Using PET-OMat-S in UPET 0.3.1, we look for the pressure that brings the lattice parameter a of ZrNbCN (P4/mmm) to 3.1892 Å, within 0.0030 Å. We restrict the search to 0, 4, 8, 12 and 16 GPa, since these are the only settings at which a run is possible.

We begin at 0 GPa, which gives 3.2045 Å.

So far the result is too high. We know that pressure usually shortens the lattice parameters. This points us to 8 GPa, and the run there gives 3.1755 Å.

A linear estimate from the last two runs points to about 4.2 GPa. We run at 4 GPa, the closest setting we have, and get 3.1896 Å.

We are now within the tolerance, so no further run is needed. The search takes three runs in total.

We now collect the runs above in one table, keeping the order in which they ran.

```
pressure (GPa)   a (Å)
0               3.2045
8               3.1755
4               3.1896
```